A search among crystals that contain platinum for a given maximum atomic spin moment

We look for a crystal among 9 crystals that contain platinum whose maximum atomic spin moment is 1.845 μB, to within 0.080 μB. Each candidate is calculated in turn with revTPSS, using VASP. Previous calculations have established the volume per atom of each candidate. These values are collected here.

```json
[
  {"candidate": "Ni3Pt", "structure": "Cu3Au type", "volume per atom (Å³)": 11.66},
  {"candidate": "Co2NiCu4Pt", "structure": "P4mm", "volume per atom (Å³)": 11.52},
  {"candidate": "Fe3Co2Pt", "structure": "P4/mmm", "volume per atom (Å³)": 11.89},
  {"candidate": "CoPt", "structure": "R-3m", "volume per atom (Å³)": 13.07},
  {"candidate": "FePt", "structure": "CsCl type", "volume per atom (Å³)": 13.75},
  {"candidate": "MnPt", "structure": "CsCl type", "volume per atom (Å³)": 14.68},
  {"candidate": "MnPt3", "structure": "Cu3Au type", "volume per atom (Å³)": 14.57},
  {"candidate": "Co2Cu4PdPt", "structure": "P4mm", "volume per atom (Å³)": 12.08},
  {"candidate": "MnFeNiPt", "structure": "P4mm", "volume per atom (Å³)": 12.62}
]
```

The choice of candidates is guided by earlier results for crystals that contain platinum, in which a larger volume per atom mostly came with a larger maximum atomic spin moment.

We start with MnFeNiPt, which gives 3.549 μB.

This is too high, so a crystal with a smaller volume per atom is next: Co2NiCu4Pt, whose volume per atom is 11.52 Å³. It gives 1.676 μB.

Following a straight line through the last two results, the target should lie near a volume per atom of 11.62 Å³. The closest remaining candidate, Ni3Pt at 11.66 Å³, gives 0.746 μB.

Against expectation, the result for Ni3Pt is further off. The volume per atom is only a rough guide, and the search proceeds. Since the value is too low, the next candidate is Co2Cu4PdPt, with a larger volume per atom of 12.08 Å³. Its result is 1.797 μB.

This crystal therefore meets the requirement, which completes the search.